A Debye temperature of 320.05 K, within 20.00 K, is the target for a search among 12 crystals that contain titanium. Each candidate is calculated in turn with BEEF-vdW in VASP.

For each candidate, the volume per atom has been obtained in earlier calculations. The values are as follows.

```
candidate      structure  volume per atom (Å³)
TiCr3N4            Pm-3m                   9.2
TiZn2GeO6             R3                  10.4
Ti4PdPt3Ge4        P-43m                  18.0
Ti3CrN4            Pm-3m                   9.5
TiZnCu2Se2S2        Fmm2                  21.3
Ti4Pd3PtGe4        P-43m                  17.9
Ti4C3N             Pm-3m                  10.0
TiAl              P4/mmm                  16.2
Ti3Cu              Pm-3n                  15.7
TiNbAl2           P4/mmm                  16.5
TiNi3         Cu3Au type                  11.9
TiO2               Fd-3m                  24.9
```

For crystals that contain titanium, earlier results indicate that the Debye temperature is mostly lower where the volume per atom is larger. Candidates are chosen accordingly. For TiZnCu2Se2S2, the first candidate, a Debye temperature of 252.98 K is obtained. As the last value lies below the target, Ti4PdPt3Ge4, with a smaller volume per atom of 18.0 Å³, follows. It yields 302.25 K. This crystal is therefore the one sought, and the search ends after two runs.